At what biaxial strain in the (0001) plane does WSiC2 (P3m1) have a density of 8.335 g/cm³, within 0.010 g/cm³? Calculations with PET-OMat-S in UPET answer this. Calculations are available only at the following settings: -1, -0.5, 0, +0.5 and +1 %.

A first calculation at 0 % returns 8.387 g/cm³.

It is known that stretching a crystal usually lowers its density. With the current value too high, the next run uses +0.5 % and yields 8.329 g/cm³. The search is complete after two runs, since the result lies within the tolerance.